The task was to find the share of Ga replaced by In at which the volume per atom of GaAs (zinc blende) reached 25.5 Å³, within 0.3 Å³. This was answered with calculations using PET-MAD-S 1.6 in UPET. Runs were limited to 0, 25, 50, 75 and 100 %, and the answer was sought among these settings only.

At 75 %, the first calculation gave 27.0 Å³. Because the value was too high and one run could not tell the direction, the next run was placed at 50 %. It gave 25.6 Å³. With this result inside the tolerance, the search was complete after two runs.